Among 9 films with (110) faces, which one has an electron affinity close to 3.664 eV? We accept anything within 0.030 eV. Each run is a PBEsol calculation in GPAW.

First, the known values. Earlier calculations give each candidate's mean nearest-neighbour distance, as listed here.

```
candidate     crystal structure    film  mean nearest-neighbour distance (Å)
GaAlAs2(110)             Pmn2_1   7.2 Å                               2.5041
AgAsPI(110)                Pmm2   5.5 Å                               2.4094
CdSe(110)           zinc blende   4.3 Å                               2.5566
CdTe(110)           zinc blende  11.4 Å                               2.7667
InN(110)            zinc blende   7.1 Å                               2.1007
GaAs(110)           zinc blende  18.1 Å                               2.4542
InP(110)            zinc blende  10.4 Å                               2.5248
GeSnSeS(110)             Pmc2_1   8.8 Å                               2.4857
LuAuSn(110)        half-Heusler   4.6 Å                               2.7501
```

Earlier results for films with (110) faces show a trend. Those with a larger mean nearest-neighbour distance mostly have a smaller electron affinity. We use this to guide the choice.

We start with CdSe(110). The result is 3.833 eV. Too high. We move to LuAuSn(110), whose mean nearest-neighbour distance is larger at 2.7501 Å. That gives 3.653 eV. This is close enough to 3.664 eV. So this crystal is the one we wanted.